Search over biaxial strain in the (0001) plane for a target mean nearest-neighbour distance in InN (wurtzite)

For InN (wurtzite), runs with PBE+D4 in CP2K 2026.2 search for the biaxial strain in the (0001) plane that brings the mean nearest-neighbour distance to 2.1612 Å, within 0.0030 Å. Sampling is restricted to -3, -1.5, 0, +1.5 and +3 %, with nothing in between.

With 0 % as the starting point, the value is 2.1768 Å. It is known that stretching a crystal usually moves its atoms apart. With the current value too high, that points to -1.5 %, and the run there gives 2.1616 Å. This falls within the tolerance, so the search for 2.1612 Å ends with two runs.